Using PBEsol in the unnamed code, we search for the shear strain ε_xy at which the energy above the undeformed crystal of ZnCu (CsCl type) equals 4.5 meV/atom to within 0.3 meV/atom. The only settings at which we can run the calculation are +0.29, +0.57, +0.86, +1.14, +1.43, +1.71 and +2 %.

The search opens with a run at +1.14 %, which gives 2.0 meV/atom.

So far the result is too low. Physics tells us that the energy rises as the crystal is deformed further, and following that hint we move to +1.71 %, where the value comes out at 4.5 meV/atom.

That falls within the tolerance, so no further runs are needed, and the search is complete after two runs.